**Searching crystals of space group Cm for a target band gap**

This search goes through 11 crystals of space group Cm until one reaches a band gap of 2.51 eV within 0.10 eV. Calculations use r2SCAN+D3(BJ) in the unnamed plane-wave code, one candidate at a time. Before these calculations, all structures had been relaxed with r2SCAN.

Known values of the mean atomic mass for the candidates:

| candidate | mean atomic mass (u) |
|---|---|
| AlGaIn2Sb4 | 101.67 |
| Si3Ge11 | 63.08 |
| Ga2In4As3P3 | 76.37 |
| Cd2Sn2AsP3 | 78.76 |
| La2C2SO | 58.32 |
| In5Bi2AsP2 | 112.89 |
| In5AsP2N2 | 73.90 |
| YScO3 | 36.37 |
| Mg2Cd2TeS3 | 62.15 |
| MgCdS2 | 50.21 |
| Mg2Cd2Te3S | 86.04 |

Among crystals of space group Cm, a higher mean atomic mass has mostly gone with a smaller band gap in earlier results. The search uses this to pick candidates.

Starting with Mg2Cd2Te3S, we obtain a band gap of 1.66 eV.

That is too low, so a crystal with a lower mean atomic mass comes next: In5AsP2N2, with a mean atomic mass of 73.90 u. It gives 0.00 eV.

Contrary to the rule of thumb, In5AsP2N2 moved the result away from the target. The mean atomic mass alone does not decide. Since the value is too low, we choose MgCdS2, whose mean atomic mass is lower at 50.21 u. The result is 2.60 eV.

It is the crystal that was looked for, found after three runs.